# Selecting from crystals that contain calcium by density

Which of 8 crystals that contain calcium has a density of 3.030 g/cm³? A deviation of up to 0.050 g/cm³ is accepted. The density is computed with PBE+D3(BJ) in CP2K, for one crystal after another. Each candidate's mean atomic mass is available before the search starts. The values are as follows.

| candidate | structure | mean atomic mass (u) |
|---|---|---|
| Ca2NF | P-3m1 | 28.29 |
| Ca2LiTl | Heusler | 72.87 |
| Ca2LiGa | Heusler | 39.20 |
| Ca2LiIn | Heusler | 50.48 |
| Ca2PI | R-3m | 59.51 |
| Ca8SbAsP2I4 | P-1 | 67.93 |
| CaMg2 | P6_3/mmc | 29.56 |
| CaHF | half-Heusler | 20.03 |

Among crystals that contain calcium, a higher mean atomic mass mostly goes with a higher density. The search uses this to choose the next candidate. Ca8SbAsP2I4 is calculated first. It gives 3.730 g/cm³. This result is too high. The next candidate therefore has a lower mean atomic mass. It is Ca2LiIn, with a mean atomic mass of 50.48 u. Its result is 3.038 g/cm³. Its result matches the target of 3.030 g/cm³ within the tolerance. This crystal is the one sought.